Which of the crystals that contain scandium has the band gap we want

Here we have 12 crystals that contain scandium, and we want the one whose band gap is 2.17 eV, within 0.09 eV. We'll compute band gap candidate by candidate with AM05 in SIESTA 5.4.2.

We start from the mean atomic mass of each candidate, which is already known:

\begin{tabular}{lrr}
\hline
candidate & structure & mean atomic mass (u) \\
\hline
Rb2ScInSe4 & I-42m & 81 \\
ScInCdO4 & R3m & 48 \\
ScAlIn2O6 & P-6m2 & 40 \\
ScInN2 & R-3m & 47 \\
ScRu2 & P6\_3/mmc & 82 \\
ScAlGa3InN6 & Cm & 40 \\
ScAgO2 & P6\_3/mmc & 46 \\
ScAl2InO6 & Cm & 31 \\
ScNbO4 & Cmmm & 34 \\
ScInN2 & P3m1 & 47 \\
ScPt & CsCl type & 120 \\
YScCu2 & P4/mmm & 65 \\
\hline
\end{tabular}

Here's a helpful pattern: among crystals that contain scandium, the mean atomic mass and the band gap tend to move in opposite directions. A higher mean atomic mass mostly means a smaller band gap.

We begin with ScInN2 (P3m1) and get a band gap of 1.55 eV. This is too low. A crystal with a lower mean atomic mass is next. This is ScAl2InO6, with a mean atomic mass of 31 u. It gives 3.23 eV. Since the result is above the target, we pick ScAgO2 with its higher mean atomic mass of 46 u. That gives 2.18 eV. So this is the crystal we were looking for.